Which of the 10 crystals of space group P3m1 has a minimum direct gap of 2.11 eV, to within 0.06 eV? Calculations with G0W0@PBE in VASP 6.6.1 answer this, taking one candidate at a time. Before the calculations reported here, each structure was relaxed using PBE+D3(BJ).

The mean atomic mass of each candidate is already known and is listed below.

\begin{tabular}{lr}
\hline
candidate & mean atomic mass (u) \\
\hline
WMoTe2S2 & 99.85 \\
GaB3PN3 & 21.89 \\
W2TeSe3 & 122.03 \\
LaInTe3 & 127.31 \\
Al4TeSeS2 & 47.33 \\
LaAlTe3 & 109.74 \\
GaIn3TeSe3 & 97.34 \\
W2SeS3 & 90.47 \\
LaGaTe3 & 118.29 \\
ScInO3 & 41.55 \\
\hline
\end{tabular}

In earlier results for crystals of space group P3m1, the minimum direct gap mostly falls as the mean atomic mass rises: a higher mean atomic mass goes with a smaller minimum direct gap. The candidates are chosen accordingly.

Calculation begins with W2SeS3, which gives 1.91 eV. The result falls short of the target. The next candidate has a lower mean atomic mass: Al4TeSeS2 (47.33 u), giving 2.13 eV. With this result the crystal matches the target of 2.11 eV within the tolerance, and the search stops.